Question: which of 13 films with (010) faces that contain tellurium reaches an electron affinity of 4.545 eV, within 0.040 eV? Candidates are taken one by one and calculated with HSE06 in VASP. These values rest on structures relaxed earlier with PBE. The table below collects the band gap for every candidate, as found in earlier calculations.

```
candidate,crystal structure,film,band gap (eV)
Cd5Te3Se2(010),Cm,6.9 Å,2.22
Ge2TeS(010),Cm,16.1 Å,1.29
Sc2GeTe2Se2(010),Imm2,8.7 Å,1.45
SnPbTeS(010),Cm,6.6 Å,0.80
Ge2Sb2Te5(010),Cm,6.1 Å,0.98
Mg2TeS(010),Cm,8.7 Å,3.20
Pb5TeS4(010),C2/m,8.6 Å,1.89
P2Te3(010),Pnma,5.8 Å,0.61
Sb4Te3Se3(010),C2/m,8.3 Å,1.47
Ge2SnTe3(010),Cm,8.6 Å,1.15
Ge5Te3SeS(010),Cm,6.2 Å,1.12
Ge3TeSeS(010),Cm,6.0 Å,1.31
Ge5Te4S(010),Cm,8.3 Å,1.26
```

The choice is guided by a trend seen earlier for films with (010) faces that contain tellurium. Those with a larger band gap mostly show a smaller electron affinity. The search begins with Ge3TeSeS(010), whose electron affinity is 4.093 eV. The value falls short, so the next choice is SnPbTeS(010), with a smaller band gap of 0.80 eV. It comes out at 3.903 eV. The calculation for SnPbTeS(010) moved away from the target. The band gap does not decide everything, and the search continues from here. Since the value lies below the target, we take P2Te3(010), whose band gap is smaller at 0.61 eV. Its result is 4.534 eV. Since this lies within the tolerance, the search ends with this crystal.